Our goal here is a mean nearest-neighbour distance of 2.098 Å for ZrO2 (P4_2/mnm), within 0.002 Å. We vary the biaxial strain in the (001) plane and calculate each setting with PBEsol in VASP. The runs are limited to -2.25, -1.5, -0.75 and 0 %, and nothing in between.

The first run, at -0.75 %, gives 2.084 Å. Right now we are too low. Here the physics helps: stretching a crystal usually moves its atoms apart. That points us to 0 %, which gives 2.098 Å. We now hit 2.098 Å within the tolerance, which finishes the search after two runs.